This part looks for a crystal among 10 elemental crystals whose Fermi velocity is 6.087 ×10⁵ m/s, with a tolerance of 0.400 ×10⁵ m/s. Candidates are calculated one after the other with r2SCAN, using the unnamed plane-wave code. Earlier calculations give the volume per atom for every candidate, as shown in the following table.

```
candidate,volume per atom (Å³)
Nb (fcc),18.69
Nb (Fddd),18.36
Ag (fcc),17.27
Pd (fcc),14.93
Co (fcc),10.85
Pt (fcc),15.29
Sn (bcc),26.82
Nb (bcc),18.00
Pt (hcp),15.42
Sn (hcp),26.92
```

The choice of candidates was guided by a trend seen in earlier results for elemental crystals: those with a larger volume per atom mostly have a higher Fermi velocity. The search starts with Pd, which gives 2.938 ×10⁵ m/s. This is too low, so the next candidate has a larger volume per atom: Nb (Fddd), with 18.36 Å³. It gives 5.842 ×10⁵ m/s. This result is close enough to the target of 6.087 ×10⁵ m/s, so the search ends with this crystal after two runs.